Which of the 14 crystals that contain manganese has a Debye temperature within 10 K of 597 K? I calculated the candidates in turn with SevenNet-l3i5, using SevenNet.

Listed here is the mean nearest-neighbour distance of each candidate, as obtained in earlier calculations.

| candidate | structure | mean nearest-neighbour distance (Å) |
|---|---|---|
| MnSi | CsCl type | 2.4403 |
| MnFeCo3Ni3 | P-4m2 | 2.4726 |
| Mn3FeSb4 | P2/m | 2.6658 |
| Mn4Hg2TeSe5 | P3m1 | 2.6090 |
| MnCoNi2B4 | Pm | 1.9502 |
| MnFe3Co4P4 | Pm | 2.2056 |
| Mn6AlIn | Pm-3 | 2.2884 |
| MnFeCo6 | P4/mmm | 2.4505 |
| MnAlFe2 | Heusler | 2.4603 |
| Ti2MnCo | P4/mmm | 2.5739 |
| MnNiTe2 | R-3m | 2.6732 |
| Mn3Zn4Ni | Cmmm | 2.6064 |
| Mn2GaB2 | Cmmm | 2.0218 |
| Mn2CoO3 | P-3m1 | 2.2017 |

Earlier results for crystals that contain manganese show that those with a larger mean nearest-neighbour distance mostly have a lower Debye temperature, and this is used to guide the choice of candidates. Starting with MnNiTe2, the result is 238 K. That is too low, so the next candidate should have a smaller mean nearest-neighbour distance: Mn2GaB2, at 2.0218 Å. It gave 551 K. Too low, so MnCoNi2B4 was next, as its mean nearest-neighbour distance of 1.9502 Å is smaller. The result was 601 K. With this result, the crystal sought has been found, after three runs.